For Zr2HfTiO8 (I-42m) I look for the biaxial strain in the (110) plane at which the volume per atom comes to 11.34 Å³, within 0.01 Å³, using PBE calculations in VASP 6.6.1. Keep in mind that the only settings I am able to compute are -1.5, -0.75, 0, +0.75 and +1.5 %.

I begin at 0 %, which gives 11.22 Å³.

The value so far is too low. Since stretching a crystal usually gives it more volume, I move to +0.75 %, which gives 11.28 Å³.

The linear estimate from the last two runs is about +1.50 %. The nearest setting I can use is +1.5 %, and there I obtain 11.34 Å³.

This is close enough to the target of 11.34 Å³, and the search ends after three runs.

All the runs I went through are set out below in the order in which they were done.

| strain (%) | volume per atom (Å³) |
|---|---|
| 0 | 11.22 |
| 0.75 | 11.28 |
| 1.5 | 11.34 |